Tuning the formation energy of Ga2O3 (R-3c) by share of Ga replaced by In

For Ga2O3 (R-3c) we search for the share of Ga replaced by In that gives a formation energy of −1.6592 eV/atom within 0.0100 eV/atom. Each run is a PBE calculation in VASP. Only 0, 25, 50, 75 and 100 % are available as settings for a run.

A first calculation at 25 % yields −1.7272 eV/atom.

Below target. To learn which way the value moves, we run at 75 % as well and obtain −1.6018 eV/atom.

Drawing a straight line through the last two points puts the target near 52 %. So we go to 50 %, which gives −1.6617 eV/atom.

That meets the target of −1.6592 eV/atom within the tolerance, so no further runs are needed.